For AlCuO2 (P6_3/mmc), the biaxial strain in the (11-20) plane is sought at which the density comes to 5.25 g/cm³, within 0.02 g/cm³. Each run is a calculation with PBEsol in the unnamed plane-wave code. The set of settings at which calculations were possible is limited to -3.6, -2.4, -1.2 and 0 %.

Calculated at 0 %, the value is 5.14 g/cm³. The value obtained so far is too low. Since stretching a crystal usually lowers its density, the next run uses -2.4 %, which gives 5.31 g/cm³.

A linear estimate from the last two runs places the target near -1.6 %. The closest setting that can be used is -1.2 %, and there the value is 5.22 g/cm³. No setting satisfies the requirement. The target, 5.25 g/cm³, falls between the results obtained with the neighbouring settings -2.4 % and -1.2 %, and neither is within the tolerance. Setting -1.2 % comes nearest, with 5.22 g/cm³. Interpolating linearly between the two gives approximately -1.6 %.